Finding the right share of Sn replaced by Ge for a target density of SnF2 (P4_12_12)

The question here: at what share of Sn replaced by Ge does the density of SnF2 (P4_12_12) reach 4.501 g/cm³, within 0.040 g/cm³? We answer it with PBE calculations in CP2K 2026.2. Only the settings 0, 25, 50 and 75 % can actually be computed here.

A first run at 50 % comes out at 4.025 g/cm³. That is too low, and one run cannot tell us which way to go, so we try 0 % next. It gives 4.500 g/cm³. That is within the tolerance, so the search ends here after two runs.